**Screening of crystals of two elements by elastic constant C12**

Calculations with PBE+D3(BJ) in SIESTA 5.4.2 were made, one candidate at a time, to find which of 15 crystals of two elements had an elastic constant C12 of 62.2 GPa within 3.0 GPa. For each candidate the mean nearest-neighbour distance was known from earlier calculations, as listed in the following table.

| candidate | mean nearest-neighbour distance (Å) |
|---|---|
| ZnSe (wurtzite) | 2.472 |
| AlAs (zinc blende) | 2.470 |
| KCl (rock salt) | 3.136 |
| GaP (zinc blende) | 2.372 |
| GaAs (zinc blende) | 2.478 |
| ZnTe (zinc blende) | 2.662 |
| CdTe (zinc blende) | 2.810 |
| MgO (rock salt) | 2.116 |
| MgSe (wurtzite) | 2.578 |
| ZnSe (zinc blende) | 2.472 |
| AlSb (zinc blende) | 2.675 |
| AlN (zinc blende) | 1.896 |
| KBr (rock salt) | 3.269 |
| CdSe (P3_221) | 2.648 |
| AlP (zinc blende) | 2.370 |

Earlier results for crystals of two elements showed that those with a larger mean nearest-neighbour distance mostly had a lower elastic constant C12. This guided the choice of candidates.

AlN came first and gave an elastic constant C12 of 152.7 GPa. The value was above the target. A larger mean nearest-neighbour distance was needed, and CdTe, at 2.810 Å, gave 41.8 GPa. A straight line through the last two results put the target at a mean nearest-neighbour distance of about 2.642 Å. Of the candidates left, CdSe came nearest, at 2.648 Å, and gave 7.6 GPa. With CdSe, the result moved away from the target despite its mean nearest-neighbour distance. The rule of thumb did not hold here, and the search went on. Since the value fell short of the target, MgO, with its smaller mean nearest-neighbour distance of 2.116 Å, was taken next, giving 73.2 GPa. This was too high, so a crystal with a larger mean nearest-neighbour distance came next: AlP, whose mean nearest-neighbour distance was 2.370 Å. It gave 64.6 GPa. This was the crystal that was sought, and the search stopped after five runs.